Among 11 crystals of space group Cm, which has a bulk modulus of 46 GPa, within 5 GPa? To find out, we calculated the bulk modulus of one candidate at a time with PBEsol in the unnamed code.

From earlier calculations, the volume per atom of each candidate is known. We list these values here.

| candidate | volume per atom (Å³) |
|---|---|
| CuAg2Se2C3SN3 | 21.466 |
| Si3Ge2Sn | 22.970 |
| In5BP6 | 22.440 |
| Sc2AlIn2N5 | 11.180 |
| Mg2ZrTi3O10 | 11.819 |
| La2SiGeO7 | 15.108 |
| Sn3Pb3Te2SeS3 | 27.515 |
| Al3InB2P6 | 17.759 |
| CdCu2SiSeS3 | 19.406 |
| ZnCd3Te2SeS | 28.509 |
| Ga3InSb2As2 | 26.915 |

Earlier results for crystals of space group Cm show that those with a larger volume per atom mostly have a lower bulk modulus. We use this to guide the choice of candidates. We started with CdCu2SiSeS3, which gives 81 GPa. The value lies above the target. A crystal with a larger volume per atom is therefore next: In5BP6, whose volume per atom is 22.440 Å³. It gives 75 GPa. This is too high, so the next candidate should have a larger volume per atom. We chose Ga3InSb2As2, with a volume per atom of 26.915 Å³, which gives 56 GPa. Since the result is too high, we moved to a larger volume per atom and calculated ZnCd3Te2SeS (28.509 Å³), obtaining 50 GPa. This crystal satisfies the target of 46 GPa, which ends the search.